Candidate search by density across crystals of four elements

Using VASP with PBEsol, 12 crystals of four elements are screened one at a time for a density of 12.1 g/cm³, within 0.1 g/cm³. Known values of mean atomic mass for all candidates are given in the following table.

| candidate | structure | mean atomic mass (u) |
|---|---|---|
| InSbTe2S | Cm | 104.77 |
| NiCuAuSn | Pmm2 | 109.48 |
| Nd2AlGaO6 | R-3 | 48.12 |
| Li3AgPt2H4 | C2 | 52.29 |
| AlCuSn2O6 | Pmm2 | 42.39 |
| Zn4Fe4CO | Pmmm | 51.29 |
| YSc2InN4 | C2/m | 43.71 |
| Y2ScGaN4 | P4mm | 43.56 |
| Li2FeCoO4 | C2/m | 24.08 |
| BaHfGa2O6 | I-42m | 55.13 |
| Cd2WGeO6 | R3 | 57.73 |
| Na2TaNbO6 | P4/m | 41.58 |

Earlier results for crystals of four elements show that those with a higher mean atomic mass mostly have a higher density. This guides the choice of candidates. Run 1: Zn4Fe4CO, with 7.0 g/cm³. Too low. Moving to a higher mean atomic mass, the next candidate is NiCuAuSn (109.48 u), which gives 12.1 g/cm³. Since this crystal fits, the search stops after two runs.